Which of 8 crystals that contain chromium has a formation energy of -0.6159 eV/atom, within 0.0600 eV/atom, was determined by calculating the formation energy of the candidates one by one with PBEsol in the unnamed code.

The mean nearest-neighbour distance of each candidate, as known from earlier calculations, is listed in the following table.

```
candidate         mean nearest-neighbour distance (Å)
CrIr3Si4 (R3)                                    2.37
LaCrAsO (P4/nmm)                                 2.39
CrAsP (C2/m)                                     2.35
Ti4CrMoN6 (C2/m)                                 2.07
NaCr2S4 (P2/m)                                   2.42
CrAuS2 (R-3m)                                    2.48
CrWO6 (P4/nmm)                                   1.71
CrPd3Rh5 (Imm2)                                  2.62
```

For crystals that contain chromium, earlier results indicate that the formation energy is mostly higher when the mean nearest-neighbour distance is larger. This relation was applied in selecting the candidates.

The calculation for CrWO6, chosen as the first candidate, yielded -1.8033 eV/atom. As the value was too low, Ti4CrMoN6 was taken next because of its larger mean nearest-neighbour distance of 2.07 Å. A value of -1.4307 eV/atom was obtained. A crystal with a larger mean nearest-neighbour distance was required, since the result was too low. For NaCr2S4, with 2.42 Å, the calculation yielded -0.8050 eV/atom. A straight line through the last two results put the target at a mean nearest-neighbour distance of about 2.53 Å. Of the candidates left, CrAuS2 came nearest, at 2.48 Å, and gave -0.1864 eV/atom. The search did not yield the wanted crystal. According to the rule followed and the results collected, its mean nearest-neighbour distance should lie between 2.42 Å and 2.48 Å. No candidate that remains untried has a mean nearest-neighbour distance in this interval. The closest result was obtained for NaCr2S4, for which -0.8050 eV/atom was computed.